Searching films that contain germanium for a wanted work function

I looked for a work function of 4.799 eV, within 0.020 eV, among 11 films that contain germanium. Each candidate was calculated in turn, using PBEsol in GPAW.

These are the mean nearest-neighbour distances from earlier calculations, one per candidate.

| candidate | crystal structure | film | mean nearest-neighbour distance (Å) |
|---|---|---|---|
| ZrGe(001) | rock salt | 10.8 Å | 2.666 |
| SiGeSn2(010) | – | 8 Å, Ge at the surface | 2.610 |
| W2Si3Ge(010) | Amm2 | 4.6 Å | 2.550 |
| VWGe4(110) | C2/m | 9.1 Å | 2.603 |
| Si2GeC(100) | Pmn2_1 | 5.1 Å | 2.002 |
| TiGe2(010) | Immm | 8.8 Å | 2.705 |
| GeSiC2(11-20) | R3m | 9.5 Å | 1.711 |
| W3Si4Ge2(100) | Fmm2 | 9.2 Å | 2.535 |
| LiGaGe(11-20) | P6_3mc | 10.5 Å | 2.578 |
| Si2Ge3C(100) | Imm2 | 5.4 Å | 2.139 |
| RhGe(001) | P2_13 | 7.3 Å | 2.478 |

Among films that contain germanium, a larger mean nearest-neighbour distance mostly goes with a smaller work function. That guides the choice here. ZrGe(001) came first, with a result of 4.386 eV. The value was too low, so the next candidate needed a smaller mean nearest-neighbour distance. Si2Ge3C(100) has 2.139 Å. Its result was 4.895 eV. The value was too high, so the next candidate needed a larger mean nearest-neighbour distance. RhGe(001) has 2.478 Å. Its result was 4.609 eV. The search came up empty after three runs. For a target of 4.799 eV, the results and the search rule say the mean nearest-neighbour distance should lie between 2.139 Å and 2.478 Å. No untried candidate does. Si2Ge3C(100) was the closest, at 4.895 eV.